The aim is to find the strain along [010] under uniaxial stress at which TiVO4 (Cmmm) has a density of states near the Fermi level of 0.550 states/eV per atom, to within 0.005 states/eV per atom. Each trial setting is calculated with PBE using VASP. Runs are available at -3, -2, -1 and 0 % and at no other settings.

The first run, at 0 %, gives 0.487 states/eV per atom. With the starting setting at the edge of what is available and its result below the target, the search can only proceed in one direction. It moves to −1 %, where the calculation returns 0.513 states/eV per atom. Drawing a straight line through the last two points puts the target near −2.4 %. We run the closest available setting, −2 %, and obtain 0.549 states/eV per atom. The result is close enough to the target of 0.550 states/eV per atom, and no further runs are needed.

All runs discussed so far are collected in the following table, in the order they were carried out.

```json
[
  {"strain (%)": 0, "DOS within 0.2 eV of the Fermi level (states/eV per atom)": 0.487},
  {"strain (%)": -1, "DOS within 0.2 eV of the Fermi level (states/eV per atom)": 0.513},
  {"strain (%)": -2, "DOS within 0.2 eV of the Fermi level (states/eV per atom)": 0.549}
]
```